## Target static permittivity of CsInO2 (P6_3/mmc): scan over pressure

The task was to find the pressure at which the static permittivity of CsInO2 (P6_3/mmc) reached 10.2, within 0.1. This was answered with calculations using PBEsol in VASP 6.6.1. Only the settings 0, 4, 8 and 16 GPa were accessible to the calculations.

The first run, at 0 GPa, gave 12.9. The opening run sat at one end of the range of settings, and its result was too high. That left settings on one side only, and the run at 8 GPa that followed gave 11.1. The change was in the right direction but too small, so we went on to 16 GPa and obtained 10.2. This met the requirement, and no further runs were made.